Finding the share of Al replaced by In that gives MgAl (R-3m) its target density

The question for MgAl (R-3m) is at which share of Al replaced by In its density reaches 3.0 g/cm³, within 0.1 g/cm³. We answer it with PBEsol calculations in VASP. Keep in mind that the calculations can only be done at 0, 25, 50, 75 and 100 %.

Starting point: 75 %, which gives 4.4 g/cm³. That is too high, and one run does not show which way to move, so the second run goes at 25 %. It gives 3.0 g/cm³. Done. At 25 % the result is 3.0 g/cm³, close enough to 3.0 g/cm³, and it took two runs.